Which of 13 films that contain barium has an electron affinity of 2.81 eV, within 0.10 eV? The electron affinity is calculated with PBEsol in CP2K, one candidate at a time. Structures were not relaxed with the method used here but earlier, with r2SCAN. The table below lists the band gap of every candidate, taken from earlier calculations.

```
candidate         crystal structure    film  band gap (eV)
BaO2(001)                    I4/mmm  10.1 Å           2.22
BaAgAs(11-20)              P6_3/mmc   9.1 Å           0.42
BaMo3Te3(0001)               P6_3/m   4.6 Å           0.85
Ba2Li2CS(11-20)               P-6m2   6.2 Å           0.28
BaSrCa2Sb2O(100)               I4mm   4.8 Å           0.88
BaCuO2(001)                    Cmcm   4.0 Å           0.55
BaCdAsF(100)                 P4/nmm   4.4 Å           0.81
BaMgC2O6(11-20)                R-3m   5.0 Å           3.91
Ba2SnPbO6(100)                 I4/m   8.9 Å           0.32
BaCdSbF(100)                 P4/nmm   4.6 Å           0.67
BaTeO3(001)                  P2_1/m  13.5 Å           2.57
BaClF(100)                   P4/nmm   8.7 Å           5.16
BaSrO2(11-20)                 P-6m2   9.1 Å           1.06
```

For films that contain barium, the band gap and the electron affinity mostly move in opposite directions in earlier results, with a larger band gap going with a smaller electron affinity. The choice below follows this. The first candidate is BaAgAs(11-20), with an electron affinity of 2.96 eV. That is too high, so the next candidate should have a larger band gap: BaCuO2(001), with 0.55 eV. It gives 3.30 eV. Moving to BaCuO2(001) took the value away from the target. Since band gap does not tell the whole story, the search continues. Since the result is too high, we pick a crystal with a larger band gap, namely BaSrO2(11-20) (1.06 eV), and get 1.09 eV. Next, a linear estimate from the last two results gives a band gap of about 0.66 eV, so BaCdSbF(100) (0.67 eV) is calculated. It gives 2.87 eV. This crystal matches the target of 2.81 eV within the tolerance, so it is the one we were looking for.